Using tblite with GFN1-xTB, runs at several settings were made to find the biaxial strain in the (0001) plane at which the in-plane stress of BN (P-6m2) is 29.228 GPa, within 3.000 GPa. Only the settings -3, -1.5, +1.5 and +3 % were available for the runs.

The first run, at -1.5 %, gives -17.476 GPa.

It is known that more stretching needs more tensile stress. As the current value was too low, this pointed towards +3 %, and that run returned 27.642 GPa. That is within the tolerance, so this run concluded the search.